At which strain along [100] under uniaxial stress does the volume per atom of VW3MoC4N (Cm) come to 10.09 Å³, to within 0.01 Å³? Calculations with MACE-MPA-0 in MACE are used to answer this. Calculations are available only at the following settings: 0, +0.75, +1.5 and +2.25 %.

At +2.25 %, the initial calculation yields 10.12 Å³. So far the result is too high. It is known that stretching a crystal usually gives it more volume. The search therefore moves to +0.75 %, which yields 10.05 Å³. From the last two runs, a linear estimate puts the target at about +1.61 %. Of the settings available, +1.5 % lies closest, and there the result is 10.08 Å³. This lies within the tolerance around the target of 10.09 Å³, and the search ends after three runs.